### On finding a specified ionisation energy among films with (001) faces

This section searches 15 films with (001) faces for an ionisation energy of 8.887 eV within 0.200 eV, calculating one candidate at a time with r2SCAN in the unnamed plane-wave code. The band gap of each candidate is known from earlier calculations and is listed in the following table.

| candidate | crystal structure | film | band gap (eV) |
|---|---|---|---|
| Nb2Cu3O8(001) | P-1 | 11.5 Å | 0.83 |
| ThGeO4(001) | I4_1/a | 5.7 Å | 4.42 |
| GeSnO4(001) | P2_1/c | 5.1 Å | 1.61 |
| SrHfO3(001) | Pnma | 5.7 Å | 3.72 |
| LuGaO3(001) | C2/m | 11.9 Å | 2.24 |
| ZrSeO(001) | P2_13 | 11.6 Å | 1.84 |
| Ge(001) | diamond | 5.7 Å, H-capped | 2.30 |
| Li2TiF6(001) | P4_2/mnm | 18.1 Å | 5.13 |
| AgIO4(001) | I4_1/a | 8.8 Å | 0.82 |
| LiCu4As3S4(001) | – | 11 Å, Li at the surface | 0.23 |
| ZnSnO3(001) | C2/m | 17.6 Å | 1.98 |
| AgCl(001) | rock salt | 11.1 Å | 1.68 |
| LaAs2(001) | P2_1/c | 20.3 Å | 0.36 |
| SiGe(001) | C2/c | 9.6 Å, H-capped | 0.68 |
| ScN(001) | rock salt | 6.7 Å | 0.54 |

The selection relies on a trend found earlier for films with (001) faces: a larger band gap mostly accompanies a higher ionisation energy.

Starting with ThGeO4(001), one obtains 6.894 eV.

This is too low, so a crystal with a larger band gap is taken next: Li2TiF6(001), with a band gap of 5.13 eV. It gives 8.788 eV.

This crystal is therefore the one sought, and the search ends.